### Finding the thickness of a film with (001) faces that sets the surface energy of WSiGe (Cmcm)

The goal is a surface energy of 2.217 J/m² for WSiGe (Cmcm), within 0.005 J/m². We vary the thickness of a film with (001) faces and calculate with PBEsol in GPAW. Calculations are available only at 4.6, 6.9, 9.2 and 11.5 Å.

The first run, at 9.2 Å, gives 2.188 J/m². This falls short of the target. A single run gives no direction. At 11.5 Å, the result is 2.217 J/m². The result lies within the tolerance. The search ends after two runs.